# Search across bromine-doped crystals for a given substitution energy

Target: a substitution energy of 0.9 eV, within 0.1 eV, among 13 bromine-doped crystals. Candidates are calculated sequentially with PET-MAD-S 1.6 in UPET. Each candidate's distance to the site's neighbours has already been calculated. The values are summarised in the table below.

```
candidate    crystal structure                             defect  mean distance to neighbours (Å)
Mg3Cu2As2Te             P4/mmm         Br-doped, cell of 32 atoms                            2.848
ScInSe2                    R3m         Br-doped, cell of 28 atoms                            2.813
Cu3SbSe4                 I-42m         Br-doped, cell of 32 atoms                            2.688
Zn3Hg3Se2S4               P3m1         Br-doped, cell of 36 atoms                            2.944
SnTe                 rock salt         Br-doped, cell of 32 atoms                            3.287
HfC                  rock salt         Br-doped, cell of 32 atoms                            2.557
ZnS                   wurtzite         Br-doped, cell of 36 atoms                            2.627
MoTeS                        –  Br-doped, sheet, cell of 36 atoms                            2.694
Rb2SbCl6                 Fm-3m         Br-doped, cell of 36 atoms                            2.823
HgS                zinc blende         Br-doped, cell of 32 atoms                            2.987
Cd3SeS2                   P3m1         Br-doped, cell of 36 atoms                            2.904
In2TeSe                      –  Br-doped, sheet, cell of 36 atoms                            2.826
TiSn3Se4S4                  Cm         Br-doped, cell of 24 atoms                            2.861
```

The choice of candidate is guided by earlier results for bromine-doped crystals: in these, the distance to the site's neighbours and substitution energy mostly move in opposite directions, so a larger distance to the site's neighbours points to a lower substitution energy.

For the first candidate, Br-doped Cd3SeS2, the result is 0.0 eV.

Since the value is too low, Br-doped Cu3SbSe4 is tried next because of its smaller distance to the site's neighbours of 2.688 Å. Its result is -0.3 eV.

This goes against expectation: Br-doped Cu3SbSe4 brings the value further from the target, so factors other than the distance to the site's neighbours play a part. The search proceeds. Since the value is too low, Br-doped HfC is tried next because of its smaller distance to the site's neighbours of 2.557 Å. Its result is 2.2 eV.

Linear estimate for the distance to the site's neighbours at the target: about 2.625 Å. Nearest remaining candidate: Br-doped ZnS, at 2.627 Å, giving 0.9 eV.

With 0.9 eV, Br-doped ZnS is within tolerance of the target. In total, four runs were needed.